The pressure at which the volume per atom of BaTi2PbO6 (Fm-3m) reaches 12.07 Å³, within 0.04 Å³, is determined from calculations with PBEsol in VASP. The set of settings for which runs are possible is limited to 0, 4, 8, 12 and 16 GPa.

A first run at 12 GPa gives 11.67 Å³. It is known that pressure lowers the volume per atom. With the value so far too low, 4 GPa was therefore calculated next, giving 12.10 Å³. This result meets the target within the tolerance. The search was accordingly concluded, two runs having been made in all.